At which strain along [0001] under uniaxial stress does the uniaxial stress of TiMoSe4 (P-6m2) reach 0.33 GPa, within 0.08 GPa? Calculations with PBE+D3(BJ) in the unnamed plane-wave code are used to answer this question. Calculations are available only at the following settings: -1.5, -0.75, +0.75 and +1.5 %.

Starting at +1.5 % gives a value of 0.72 GPa. It is well established that more stretching needs more tensile stress. As the current result was too high, the setting +0.75 % was the sensible next choice, and it returned 0.38 GPa. That is close enough to the target of 0.33 GPa, so the search stops after two runs.